At which biaxial strain in the (001) plane does the density of MnFeNiPt (Pmmm) reach 12.416 g/cm³, within 0.030 g/cm³? We answer this with PET-OMat-S calculations in UPET. We can only run the calculations at -2.4, -1.2, 0, +1.2 and +2.4 %.

The first run, at 0 %, gives 12.703 g/cm³.

Because stretching a crystal usually lowers its density and the current value is too high, the next setting to try is +2.4 %. This yields 12.424 g/cm³.

This is within the tolerance, so the search ends here.